The aim of this search is to find which of 11 crystals that contain titanium has a band gap of 2.51 eV, within 0.10 eV. The band gap is calculated for one candidate at a time with PBE in VASP 6.6.1.

Earlier calculations provide the formation energy for every candidate, as set out in the following table.

| candidate | structure | formation energy (eV/atom) |
|---|---|---|
| ZrTi7N4 | Amm2 | −1.2965 |
| Ti2V2Si3Ge | Pmmm | −0.3684 |
| TiSi3O8 | C2/m | −2.6653 |
| HfTi2VSi4 | Pmmm | −0.4221 |
| La3Ti2N3O4 | Immm | −2.5074 |
| Ti2TaRu4W | P4/mmm | −0.3505 |
| BaTiO3 | R3m | −3.0984 |
| Zr2TiO6 | Immm | −3.1543 |
| Sr2HfTiO6 | Fm-3m | −3.2646 |
| NaLiTiCu2Se4 | P-42m | −0.8756 |
| TiPbSO2 | Amm2 | −1.7684 |

Earlier results for crystals that contain titanium show that those with a higher formation energy mostly have a smaller band gap, and this guides the choice of candidates.

The search started from TiPbSO2, for which the calculated band gap is 1.28 eV.

Because the result is too low, a candidate with a lower formation energy followed, namely Sr2HfTiO6 with −3.2646 eV/atom. The calculated value is 2.47 eV.

This identifies the crystal sought, and no further candidates need to be examined.